The target is a band gap of 1.71 eV for Al2GaIn2P5 (R3m), within 0.02 eV. To find the strain along [1-100] under uniaxial stress that gives it, runs with HSE06 in VASP were made. Before these calculations, all structures had been relaxed with r2SCAN. For this search, the permitted settings are 0, +1.2, +2.4 and +3.6 % and no others.

The search begins at 0 %, which gives 2.02 eV.

A value that is too high, from a first run at an extreme setting, leaves settings on one side only. Next in line was +2.4 %, which gave 1.82 eV.

A straight line through the last two runs reaches the target at about +3.7 %. The nearest available setting is +3.6 %, which gives 1.71 eV.

Since the result falls within the tolerance of the target, the search ends.